We want to find, among 8 crystals of space group I-42m, one with a maximum atomic spin moment of 1.432 μB (within 0.100 μB). Each candidate is calculated in turn using r2SCAN in VASP.

The table below lists the volume per atom of each candidate, as known from earlier calculations.

| candidate | volume per atom (Å³) |
|---|---|
| MnCu2GeTe4 | 27.87 |
| CoCu2GeTe4 | 26.50 |
| SrCaRu2O6 | 11.81 |
| CoCu2PbSe4 | 23.33 |
| CoCu2GeSe4 | 21.33 |
| CoCu2SnSe4 | 22.63 |
| MnCu2SnTe4 | 29.37 |
| RbV2SbO6 | 11.40 |

Among crystals of space group I-42m, the earlier results show a trend: a larger volume per atom mostly comes with a larger maximum atomic spin moment. This tells us where to look.

Starting with CoCu2PbSe4, the calculated maximum atomic spin moment is 2.232 μB.

Too high, so the next choice is CoCu2GeSe4, whose volume per atom is smaller at 21.33 Å³. The result is 2.334 μB.

The result for CoCu2GeSe4 moved away from the target, against the rule of thumb, so the volume per atom is not the only thing that matters here. Since the result is too high, I moved to a crystal with a smaller volume per atom, namely SrCaRu2O6 (11.81 Å³), which gives 1.429 μB.

With this result the crystal counts as a match for 1.432 μB, and no further candidates need to be checked.